## Screening crystals that contain lanthanum by density of states near the Fermi level

The task: among 14 crystals that contain lanthanum, find one with a density of states near the Fermi level of 1.06 states/eV per atom, within 0.03 states/eV per atom. Each candidate takes a PBEsol calculation in SIESTA, run one after another.

The table below lists the volume per atom of every candidate, taken from earlier calculations.

```json
[
  {"candidate": "LaRu3Si2", "structure": "P6/mmm", "volume per atom (Å³)": 16.5},
  {"candidate": "LaCoPS", "structure": "P4/nmm", "volume per atom (Å³)": 17.7},
  {"candidate": "LaZnSi", "structure": "P6_3/mmc", "volume per atom (Å³)": 21.8},
  {"candidate": "SrLaBi", "structure": "Imm2", "volume per atom (Å³)": 35.1},
  {"candidate": "SrLaCuO4", "structure": "I4mm", "volume per atom (Å³)": 13.0},
  {"candidate": "LaSi", "structure": "Pnma", "volume per atom (Å³)": 24.9},
  {"candidate": "NaLaSi4", "structure": "Pmmm", "volume per atom (Å³)": 20.9},
  {"candidate": "Li3La", "structure": "P4/mmm", "volume per atom (Å³)": 26.2},
  {"candidate": "LiLaGeP2", "structure": "Pmmm", "volume per atom (Å³)": 19.2},
  {"candidate": "La3InN", "structure": "Pm-3m", "volume per atom (Å³)": 26.4},
  {"candidate": "LaFePS", "structure": "P4/nmm", "volume per atom (Å³)": 17.9},
  {"candidate": "LiLaSnP2", "structure": "Pmmm", "volume per atom (Å³)": 20.8},
  {"candidate": "LaAg", "structure": "CsCl type", "volume per atom (Å³)": 26.2},
  {"candidate": "LaC2", "structure": "I4/mmm", "volume per atom (Å³)": 16.5}
]
```

Earlier results for crystals that contain lanthanum show that those with a larger volume per atom mostly have a higher density of states near the Fermi level. We use this to guide the choice.

Starting with SrLaCuO4, we get a density of states near the Fermi level of 0.26 states/eV per atom.

Since the value is too low, the next candidate has a larger volume per atom: LaSi with 24.9 Å³, giving 0.88 states/eV per atom.

Fitting a straight line to the last two points suggests a volume per atom of about 28.4 Å³. The candidate closest to that is La3InN (26.4 Å³): 0.51 states/eV per atom.

The result for La3InN moved away from the target, against the rule of thumb, so volume per atom is not all that counts. We continue the search. Since the value is too low, the next candidate has a larger volume per atom: SrLaBi with 35.1 Å³, giving 1.06 states/eV per atom.

That matches 1.06 states/eV per atom closely enough, and we have found our crystal.